Out of 11 crystals that contain tin, I looked for one with a minimum direct gap of 1.80 eV, within 0.10 eV. Each candidate was calculated in turn using LDA in GPAW 26.7.0. The geometries come from an earlier relaxation with PBE. The following table lists the known mean atomic mass of each candidate.

| candidate | structure | mean atomic mass (u) |
|---|---|---|
| SnF2 | rutile | 52 |
| Si2GeSnO8 | P1 | 31 |
| ZrHfSn2O6 | P4/mmm | 60 |
| SnSiO4 | F222 | 35 |
| TiSnPb2O6 | Pmm2 | 68 |
| GeSnO4 | P-42_1m | 43 |
| Sn3Pb4Te7 | C2/m | 148 |
| CdSn3O4 | Cm | 67 |
| K2Si2Sn2O7 | P-3m1 | 37 |
| SiGeSnN4 | Pm | 39 |
| CaZr2SnO6 | P4/mmm | 44 |

For crystals that contain tin, earlier results suggest that a higher mean atomic mass usually goes with a smaller minimum direct gap. This trend helped to decide which candidate to try next. The first candidate is SnF2, and its minimum direct gap comes out as 2.72 eV. The value is above the target, so the next candidate has a higher mean atomic mass. This is TiSnPb2O6 (68 u), which gives 1.79 eV. This is within the tolerance, so this crystal is the one that was being looked for.